### Finding the strain along [0001] under uniaxial stress that gives BP (wurtzite) a chosen birefringence

We seek the strain along [0001] under uniaxial stress at which BP (wurtzite) has a birefringence of 0.027, to within 0.003, and we use PBEsol in Quantum ESPRESSO to find it. We can run the calculation only at -3.6, -2.4, -1.2 and 0 %.

The search opens with a run at 0 %. It yields 0.083. With the first run at the outermost setting and its value too high, all remaining settings lie on a single side. The calculation therefore continues with -1.2 %, which yields 0.062.

A straight line through the last two runs reaches the target at about -3.2 %. The nearest available setting is -3.6 %, and it gives 0.028. The result is close enough to the target of 0.027, so no further run is needed.

The table that follows records each of these runs, arranged in the order in which they took place.

```
strain (%)  birefringence, extraordinary less ordinary index
0                                                      0.083
-1.2                                                   0.062
-3.6                                                   0.028
```